This section looks for the strain along the line at right angles to a shortest lattice vector under uniaxial stress at which the band gap of WTe2 (single layer) is 1.24 eV, within 0.01 eV. All runs use r2SCAN+rVV10 in VASP 6.6.1. The accessible settings are limited to -1.6, -0.8, 0, +0.8 and +1.6 %, and no intermediate values can be run.

At 0 %, the first run gives 1.16 eV. To find the direction, a second run is made at −1.6 %, because the first value is too low. The result is 1.24 eV. This meets the target of 1.24 eV within the tolerance, and no further runs are needed after two runs.